## Selecting among crystals that contain calcium by elastic constant C12

For 12 crystals that contain calcium, the elastic constant C12 is calculated with SevenNet-0 in SevenNet 0.13.0, candidate by candidate, until one reaches 12 GPa within 3 GPa. Values of the mean nearest-neighbour distance, known from earlier calculations, are available for every candidate:

| candidate | mean nearest-neighbour distance (Å) |
|---|---|
| CaCl2 (fluorite) | 2.924 |
| BaCa3O (Pm-3m) | 2.854 |
| BaCaCd2O4 (P4/mmm) | 2.333 |
| CaNbO3 (cubic perovskite) | 2.192 |
| Ca2SnPbO6 (P4/mmm) | 2.218 |
| BaCaHf2O6 (P4/mmm) | 2.233 |
| Ca2PbF6 (P-3m1) | 2.390 |
| SrCaTi2O6 (P4/mmm) | 2.112 |
| CaSn2PbO6 (P4/mmm) | 2.207 |
| SrCaTa2O6 (P4/mmm) | 2.183 |
| Ca6SnPbO2 (Fm-3m) | 2.631 |
| Ca3InO (Pm-3m) | 2.636 |

In crystals that contain calcium, the elastic constant C12 is mostly lower when the mean nearest-neighbour distance is larger, as earlier results show. The search uses this trend to pick candidates.

For BaCaCd2O4, the first candidate, the result is 123 GPa.

The result is too high, so the next candidate has a larger mean nearest-neighbour distance: CaCl2, with 2.924 Å. It gives 13 GPa.

The value meets the target 12 GPa within the tolerance, so this crystal is the result of the search.